## Finding a crystal with the wanted minimum direct gap among crystals of space group R3m

I looked for a crystal among 8 crystals of space group R3m with a minimum direct gap of 3.7 eV, give or take 0.1 eV. Each candidate was calculated in turn with PBEsol in Quantum ESPRESSO 7.5.

I collected the mean nearest-neighbour distance of the candidates from earlier calculations in this table:

| candidate | mean nearest-neighbour distance (Å) |
|---|---|
| Zn3Cd3SnSe7 | 2.5293 |
| ZrGeC2 | 2.0428 |
| Al5B2N7 | 1.7457 |
| B5Sb2P3 | 2.0023 |
| Sc2AlGaN4 | 2.1383 |
| ZnBe3Se4 | 2.2406 |
| Zn2Cd3Te5 | 2.7144 |
| TaCu3Te3Se | 2.4853 |

Among crystals of space group R3m, a larger mean nearest-neighbour distance has mostly gone with a smaller minimum direct gap in earlier results, so I let that guide which candidate to try.

1. I started with B5Sb2P3, which gives 1.4 eV.
2. To bring the value up I chose Al5B2N7, with a smaller mean nearest-neighbour distance (1.7457 Å). It gives 3.7 eV.

That is close enough to 3.7 eV, so the search ends with this crystal.